The search is among 8 crystals of the Cu3Au type. The target is a bulk modulus of 283.2 GPa, within 4.0 GPa. Calculations are made singly, with AM05 in VASP.

Values of formation energy from earlier calculations are available for all candidates. They are shown here.

```
candidate  formation energy (eV/atom)
YNi3                           -0.204
InIr3                           0.154
CoPt3                          -0.056
MnNi3                          -0.085
MnPt3                          -0.304
Co3Pt                          -0.043
GaIr3                          -0.037
ZrNi3                          -0.447
```

Earlier results are available for crystals of the Cu3Au type. They show that those with a higher formation energy mostly have a higher bulk modulus, and the candidates are chosen accordingly.

1. The search begins with MnPt3. It gives 255.3 GPa.
2. This is too low. So a crystal with a higher formation energy is taken next: YNi3, with -0.204 eV/atom. It gives 133.2 GPa.
3. Against the rule of thumb, YNi3 led away from the target. Clearly, the formation energy does not decide everything. Further candidates are tried. Going to a higher formation energy because the value is too low: InIr3, formation energy 0.154 eV/atom, result 282.6 GPa.

This crystal is accordingly the one looked for, and no further crystals are examined.